Among 8 crystals that contain gallium, we look for one with a c-axis lattice thermal conductivity at 300 K of 44.66 W/(m K), within 1.00 W/(m K). The c-axis lattice thermal conductivity at 300 K is calculated with r2SCAN in VASP 6.6.1 for one candidate after another.

For each candidate, the table lists the Debye temperature from earlier calculations.

\begin{tabular}{lr}
\hline
candidate & elastic Debye temperature (K) \\
\hline
GaAlP2 (R3m) & 500 \\
Al2GaSbAs2 (P3m1) & 340 \\
GaAlSb2 (R3m) & 279 \\
GaAlN2 (P3m1) & 754 \\
GaIn2As2P (I-4m2) & 295 \\
GaAlAs2 (P-4m2) & 375 \\
AlGaIn2As4 (P-4m2) & 301 \\
GaAlAs2 (R3m) & 373 \\
\hline
\end{tabular}

A useful guide comes from earlier results for crystals that contain gallium. Those with a higher Debye temperature mostly have a higher c-axis lattice thermal conductivity at 300 K, so we pick candidates with this in mind.

Our first candidate, GaAlN2, has a c-axis lattice thermal conductivity at 300 K of 136.37 W/(m K). This is too high, so we turn to a crystal with a lower Debye temperature: GaAlAs2 (R3m), whose Debye temperature is 373 K. It gives 38.47 W/(m K). The last two results, joined by a straight line, reach the target at a Debye temperature of roughly 397 K. GaAlAs2 (P-4m2), with 375 K, is the nearest candidate left, and its result is 40.75 W/(m K). We fall short of the target, so the next candidate is GaAlP2, with a higher Debye temperature of 500 K. Its result is 44.99 W/(m K). This value is within the tolerance, so this crystal is the one we wanted.